**Search over strain along [100] under uniaxial stress for a target minimum direct gap in Si4GeSnN8 (Pm)**

At which strain along [100] under uniaxial stress does the minimum direct gap of Si4GeSnN8 (Pm) come to 2.760 eV, within 0.005 eV? The question was answered with PBE calculations carried out in GPAW. Runs are available at -2.4, -1.2, 0, +1.2 and +2.4 % and at no other settings, which means the setting in question can only be one of these.

A first calculation at −2.4 % yields 2.771 eV.

With the first run placed at an extreme setting and its result too high, the remaining choices all lay on one side of it. The search therefore continued with 0 %, and the result there was 2.727 eV.

The target now lies between the results at −2.4 % and 0 %, so the next run is made at −1.2 %, between the two, and gives 2.759 eV.

The result is within the tolerance of the target, which concludes the search.

For reference, the runs discussed so far are listed below in chronological order.

| strain (%) | minimum direct gap (eV) |
|---|---|
| −2.4 | 2.771 |
| 0 | 2.727 |
| −1.2 | 2.759 |